## On the biaxial strain in the (001) plane at which TiTaSi2 (Cmmm) attains a set density

For TiTaSi2 (Cmmm), the biaxial strain in the (001) plane is varied until the density equals 7.846 g/cm³ within 0.010 g/cm³. All runs use PET-OMat-S in UPET. Runs can be performed at the following settings only: -3, -2, -1 and 0 %.

First, 0 % is tried, giving 7.676 g/cm³.

The value so far is too low. Since stretching a crystal usually lowers its density, −2 % was run next. It gave 7.842 g/cm³. The target is reached within the tolerance, and the search is stopped.